We search 10 crystals of space group P4mm that contain silicon for a Young's modulus of 91 GPa, within 3 GPa, calculating one candidate after another with MACE-MPA-0 as implemented in MACE 0.3.16. Each candidate's formation energy has been calculated before, and the values are gathered here.

| candidate | formation energy (eV/atom) |
|---|---|
| SrTiRu2Si2 | -0.4858 |
| Zr2Ti2SiGe | -0.4834 |
| SrHfRu2Si2 | -0.5532 |
| SrZrRu2Si2 | -0.5916 |
| NiPtSiGe | -0.3553 |
| CoPt2RuSi8 | -0.3964 |
| CoPdSiGe | -0.2821 |
| CoPtRu2Si8 | -0.3840 |
| VWSi2Ge2 | -0.2037 |
| SrZrPd4Si4 | -0.7166 |

Earlier results for crystals of space group P4mm that contain silicon show that those with a higher formation energy mostly have a higher Young's modulus, which helps guide the choice here.

Starting with CoPt2RuSi8, the calculation gives 44 GPa. With the result below the target, we try CoPdSiGe, whose formation energy of -0.2821 eV/atom is higher. Its result is 121 GPa. From a linear estimate based on the last two results, the target lies at a formation energy of about -0.3266 eV/atom. Among those left, NiPtSiGe is nearest (-0.3553 eV/atom) and gives 137 GPa. Against the rule of thumb, the result for NiPtSiGe moved away from the target, so the formation energy is clearly not all that counts. The search continues. With the result above the target, we try CoPtRu2Si8, whose formation energy of -0.3840 eV/atom is lower. Its result is 91 GPa. That settles it: this is the crystal the search set out to find.